The task is to find which of 13 crystals of space group I4_1/amd reaches an entropy at 298 K of 38.0 J/(K·mol of atoms) ±0.8 J/(K·mol of atoms). Candidates are run one by one with PBEsol in VASP 6.6.1. The table gives the mean atomic mass, known beforehand for all candidates.

<table>
<tr><th>candidate</th><th>mean atomic mass (u)</th></tr>
<tr><td>WB</td><td>97.33</td></tr>
<tr><td>YPO4</td><td>30.65</td></tr>
<tr><td>LiAg</td><td>57.41</td></tr>
<tr><td>LuPO4</td><td>44.99</td></tr>
<tr><td>ZrCO4</td><td>27.87</td></tr>
<tr><td>MoB</td><td>53.38</td></tr>
<tr><td>ZrO2</td><td>41.07</td></tr>
<tr><td>CaWO4</td><td>47.99</td></tr>
<tr><td>LiTiO2</td><td>21.70</td></tr>
<tr><td>SrCu2O2</td><td>49.34</td></tr>
<tr><td>CrB</td><td>31.40</td></tr>
<tr><td>AlAg</td><td>67.43</td></tr>
<tr><td>TiO2</td><td>26.62</td></tr>
</table>

Earlier results for crystals of space group I4_1/amd show that a higher mean atomic mass mostly goes with a higher entropy at 298 K, which guides the choice here.

First candidate ZrO2, result 19.2 J/(K·mol of atoms).

Fell short. Next, AlAg, whose mean atomic mass is higher at 67.43 u, gives 37.5 J/(K·mol of atoms).

That is the one, so no further candidates need to be checked.